Screening crystals of space group P4/mmm for a wanted density

Here there are 15 crystals of space group P4/mmm, and the goal is the one whose density comes to 4.337 g/cm³, within 0.200 g/cm³. Each candidate is calculated separately with r2SCAN+rVV10, using the unnamed plane-wave code.

Each candidate's mean atomic mass is already available, as listed here:

| candidate | mean atomic mass (u) |
|---|---|
| Tl2PbCl4 | 108.3 |
| YBeCl5 | 39.3 |
| LaTlS2 | 101.9 |
| KScS2 | 37.0 |
| Ba2TiO4 | 55.2 |
| ZrPbI6 | 132.5 |
| Sr2SO | 55.8 |
| ZnBF5 | 24.5 |
| ScAlH6 | 9.7 |
| AuSbCl4 | 76.8 |
| RhAsF6 | 36.5 |
| SbAsSe4 | 85.4 |
| CaSiH6 | 9.3 |
| RhAsBr6 | 82.2 |
| CsAsH4 | 35.3 |

For crystals of space group P4/mmm, earlier results show that the mean atomic mass and the density mostly rise together, with a higher mean atomic mass going along with a higher density, and that guides the search. The first candidate is ZrPbI6, with a density of 6.512 g/cm³. The result is too high, so a crystal with a lower mean atomic mass comes next: AuSbCl4, with a mean atomic mass of 76.8 u. It gives 4.337 g/cm³. This is the one we wanted, and the search ends after two runs.